Setting the surface energy of NiGe (Pnma) through the thickness of a film with (100) faces

The surface energy of NiGe (Pnma) is to be brought to 1.708 J/m², within 0.005 J/m². The required thickness of a film with (100) faces is found by runs with PBE, done in CP2K 2026.2. Calculations can be carried out at 5.4, 8.1, 10.8 and 13.5 Å, and at no other settings.

First, 5.4 Å is tried. It gives 1.522 J/m². Too low a value was returned by the first run. That run had been made at an extreme setting. For this reason the remaining candidates all lie on one side, and 8.1 Å is taken next. The result is 1.705 J/m². This is within the tolerance, and the search ends.